## Tuning the volume per atom of Si2GeSn (P-4m2) by biaxial strain in the (110) plane

Calculations with GFN1-xTB in tblite were used to locate the biaxial strain in the (110) plane at which the volume per atom of Si2GeSn (P-4m2) came to 24.84 Å³, within 0.02 Å³. Only the settings -1, -0.5, 0, +0.5 and +1 % were available for the calculations.

We started at +1 % and obtained 25.16 Å³. The result was too high, so the next setting was taken on the side indicated by the relation that stretching a crystal usually gives it more volume. +0.5 % was then calculated, giving 25.05 Å³.

A linear estimate from the last two runs placed the target near -0.45 %. The run at -0.5 %, the closest available setting, yielded 24.84 Å³. The result was accordingly accepted as matching the target of 24.84 Å³, and the search was stopped.